**Finding the strain along [1-100] under uniaxial stress that gives LiBr (wurtzite) a target mean nearest-neighbour distance**

At which strain along [1-100] under uniaxial stress does the mean nearest-neighbour distance of LiBr (wurtzite) come to 2.5214 Å, within 0.0009 Å? We answer this with PET-MAD-S 1.6 calculations in UPET 0.3.1. Runs are available at -4.5, -3, -1.5 and 0 % and at no other setting.

The search begins at −3 %, which gives 2.5153 Å. With the value too low, the study turns to the side that the physics favours, because stretching a crystal usually moves its atoms apart. It runs 0 % and obtains 2.5302 Å. From the last two runs, a linear estimate puts the target at about −1.8 %. The run at −1.5 %, the nearest available setting, returns 2.5219 Å. The result lies within the tolerance, which ends the search after three runs.